Sought: a crystal among 11 crystals that contain gallium with a band gap of 0.489 eV, to within 0.060 eV. Calculations use PBE+D3(BJ) in GPAW 26.7.0, one candidate after another.

The table lists the formation energy for each candidate, taken from earlier calculations.

| candidate | structure | formation energy (eV/atom) |
|---|---|---|
| Ga4Te3Se2S | Cm | -0.29 |
| AlGaTeSe2 | R3m | -0.47 |
| MgGa4CdO8 | F-43m | -1.94 |
| Ga8Se7S | Cm | -0.58 |
| GaCuS2 | P4/mmm | -0.44 |
| GaIn2As2N | P3m1 | 0.16 |
| GaAuSb2Se5 | P3m1 | -0.24 |
| GaS | R-3m | -0.73 |
| TaGaAs2Br2 | Pm | -0.40 |
| Ga4Te2SeS | Cm | -0.46 |
| Al2Ga6TeSe7 | P3m1 | -0.55 |

The choice rests on earlier results for crystals that contain gallium, in which a higher formation energy mostly comes with a smaller band gap.

Calculated first, GaAuSb2Se5 gives a band gap of 0.000 eV.

Since the value is too low, Ga8Se7S follows, with its lower formation energy of -0.58 eV/atom. The result is 0.856 eV.

A straight line through the last two results puts the target at a formation energy of about -0.43 eV/atom. Of those left, GaCuS2 comes nearest (-0.44 eV/atom), and it gives 0.000 eV.

By a straight line through the last two results, the target lies at a formation energy of roughly -0.52 eV/atom. Next is Al2Ga6TeSe7 (-0.55 eV/atom), with a result of 0.528 eV.

Its result matches the target of 0.489 eV within the tolerance, and the search stops after four runs.